## Matching a wanted density in ZrHfSeS3 (P3m1) by changing the biaxial strain in the (0001) plane

For ZrHfSeS3 (P3m1), I look for the biaxial strain in the (0001) plane at which the density comes to 5.490 g/cm³, within 0.010 g/cm³, using MACE-MPA-0+D3(BJ) in MACE 0.3.16. I can run the calculations at 0, +1.2, +2.4 and +3.6 % and at no other settings.

At +2.4 %, the first run comes out at 5.293 g/cm³. So far the value comes out too low. I choose 0 % next because stretching a crystal usually lowers its density, and it gives 5.493 g/cm³. With 5.493 g/cm³ at 0 %, the target is met after two runs.